The aim is a density of states near the Fermi level of 0.62 states/eV per atom for ThCdIr (P-62m), within 0.01 states/eV per atom, by changing the share of Th replaced by La. Each setting was calculated with r2SCAN, using VASP. One thing to be aware of is that the setting cannot be varied freely. Runs are possible at 0, 33.3, 66.7 and 100 % and at no other values.

The first run, at 66.7 %, gives 0.56 states/eV per atom. This is below the target. With only one point it is not clear in which direction to move, so I tried 0 % next, which gives 0.68 states/eV per atom. Drawing a straight line through the last two results puts the target at roughly 33 %. The closest setting I could use is 33.3 %, and it gives 0.62 states/eV per atom. That is close enough to 0.62 states/eV per atom, so no further runs were needed.